The net spin moment per atom of Rh (fcc) should come to 1.06 μB, within 0.10 μB. I searched for the share of Rh replaced by Co that does this, using PBEsol in VASP. We can only run it at 25, 50, 75 and 100 %.

The first run, at 100 %, gave 1.60 μB.
The first run used a setting at one end of the range, and its value was too high. So only settings on one side are left. Next I tried 75 %. It gives 1.40 μB.
A linear estimate from the last two runs puts the target near 33 %. I used 25 %, the closest setting available. The result was 0.74 μB.
Drawing a straight line through the last two points gives about 49 %. The closest I could run was 50 %, which gave 0.79 μB.
The search ends without a match. The target of 1.06 μB lies between the results for 50 % and 75 %, which are neighbouring settings. Both miss the tolerance. 50 % comes closest, with 0.79 μB. A line between the two points gives about 61 %.